We search 11 crystals that contain calcium for a Debye temperature of 443.86 K within 20.00 K, running LDA in GPAW on one candidate after another. The table below lists the volume per atom of each candidate from earlier calculations.

<table>
<tr><th>candidate</th><th>volume per atom (Å³)</th></tr>
<tr><td>CaIn (CsCl type)</td><td>26.025</td></tr>
<tr><td>CaO (rock salt)</td><td>13.137</td></tr>
<tr><td>CaClF (P4/nmm)</td><td>15.843</td></tr>
<tr><td>CaScGeH (P-6m2)</td><td>18.079</td></tr>
<tr><td>CaZn3O4 (Pm-3m)</td><td>10.286</td></tr>
<tr><td>CaLi2 (cubic Laves)</td><td>25.770</td></tr>
<tr><td>SrCaFe4As4 (Cmmm)</td><td>16.030</td></tr>
<tr><td>CaMgSe2 (P4/mmm)</td><td>22.262</td></tr>
<tr><td>CsCaCl3 (cubic perovskite)</td><td>28.931</td></tr>
<tr><td>CaGeO3 (cubic perovskite)</td><td>10.225</td></tr>
<tr><td>CaLiBi (half-Heusler)</td><td>29.318</td></tr>
</table>

Within crystals that contain calcium, a larger volume per atom mostly means a lower Debye temperature, as earlier results show. This trend steers the selection. First, CaLiBi yields 187.04 K. That is too low, so the next candidate has a smaller volume per atom: CaScGeH, at 18.079 Å³. It gives 354.48 K. A straight line through the last two results puts the target at a volume per atom of about 12.080 Å³. The closest remaining candidate is CaO, at 13.137 Å³, and it gives 689.61 K. The straight line through the two latest results hits the target near a volume per atom of 16.761 Å³. SrCaFe4As4, at 16.030 Å³, is the nearest remaining choice and returns 389.31 K. From the last two results, a linear estimate gives a volume per atom of about 15.504 Å³. The closest candidate left is CaClF (15.843 Å³), which gives 435.81 K. This crystal meets the target of 443.86 K, so the search ends after five runs.